**Finding the biaxial strain in the (100) plane that gives HfTi2N3 (I4/mmm) the wanted mean nearest-neighbour distance**

Our goal here: a mean nearest-neighbour distance of 2.1178 Å for HfTi2N3 (I4/mmm), within 0.0020 Å, by choosing the right biaxial strain in the (100) plane. All runs are done with PBEsol in VASP 6.6.1. You can pick from -1.2, 0, +1.2 and +2.4 %, and no other settings are possible for the runs.

At 0 %, our first calculation gives 2.0894 Å. It helps to remember that stretching a crystal usually moves its atoms apart. Our value is too low, so +2.4 % is the next setting on the right side, and it gives 2.1176 Å. The result lies within the tolerance, which completes the search.